**Choosing biaxial strain in the (001) plane to set the in-plane stress of NiCu5 (C2/m)**

I search for the biaxial strain in the (001) plane that brings the in-plane stress of NiCu5 (C2/m) to −4.52 GPa ± 0.80 GPa, calculating with LDA in VASP. I can run calculations only at the following settings: -2, -1, +1 and +2 %.

My first run is at +2 %. It gives 6.56 GPa. The value so far is too high. Since more stretching needs more tensile stress, I moved to +1 %, which gives 3.50 GPa. Drawing a straight line through the last two results puts the target near −1.6 %. At −2 %, the nearest setting, I obtain −8.46 GPa. The linear estimate from the last two runs is about −1.0 %. I run the closest setting, −1 %, and get −3.97 GPa. The value is close enough to −4.52 GPa, so I end the search after four runs.